Calculations with HSE06 in VASP 6.6.1, done one candidate at a time, were used to find which of 14 crystals that contain barium has a formation energy of -3.245 eV/atom, within 0.080 eV/atom. Earlier calculations give the following volumes per atom for the candidates:

| candidate | volume per atom (Å³) |
|---|---|
| BaZnO2 (R-3m) | 22.320 |
| Ba2HfTiO6 (P4/mmm) | 13.508 |
| BaSiO3 (cubic perovskite) | 10.751 |
| Ba2TaAsO6 (Fm-3m) | 14.142 |
| Ba4SO3 (Cmce) | 23.790 |
| Ba4ClF7 (Pm) | 21.074 |
| BaCa2PbBiSbS (I4mm) | 34.316 |
| Ba2LaTaO6 (C2/m) | 16.075 |
| BaSrScBiO6 (R3) | 14.232 |
| BaCu2O2 (I4_1/amd) | 16.675 |
| BaTiSe3 (P4mm) | 25.797 |
| Ba2TiSnO6 (Fm-3m) | 13.279 |
| BaTiO3 (cubic perovskite) | 12.597 |
| Ba2BiPO6 (Fm-3m) | 13.419 |

The choice is guided by earlier results for crystals that contain barium, where a larger volume per atom mostly came with a higher formation energy.

Starting with BaCu2O2, the formation energy comes out as -1.458 eV/atom. The result is too high. BaTiO3, whose volume per atom is 12.597 Å³ and so smaller, gives -3.271 eV/atom. This crystal meets the target within the tolerance. Total: two runs.